We look for the pressure that gives SiCO4 (Cmmm) a lattice parameter b of 5.7325 Å, within 0.0200 Å, using PBEsol+D3(BJ)-ATM calculations in the unnamed plane-wave code. The available runs cover 0, 5, 10, 15 and 20 GPa and nothing in between.

The first run, at 0 GPa, gives 6.1450 Å. It is known that pressure usually shortens the lattice parameters. With the current value too high, the search moves to 10 GPa and obtains 5.7689 Å. The result is closer, but not yet at the target, so we continue to 20 GPa and get 5.5979 Å. The target lies between the results at 10 GPa and 20 GPa, so the next run goes to 15 GPa, between the two. It gives 5.6701 Å. No setting reaches the target of 5.7325 Å. It lies between the results for the neighbouring settings 10 GPa and 15 GPa, but neither is within the tolerance. The closer of the two is 10 GPa, with 5.7689 Å, and a straight line between the two results meets the target at about 11.8 GPa.

The table below lists every run described above, in the order in which it was made.

| pressure (GPa) | b (Å) |
|---|---|
| 0 | 6.1450 |
| 10 | 5.7689 |
| 20 | 5.5979 |
| 15 | 5.6701 |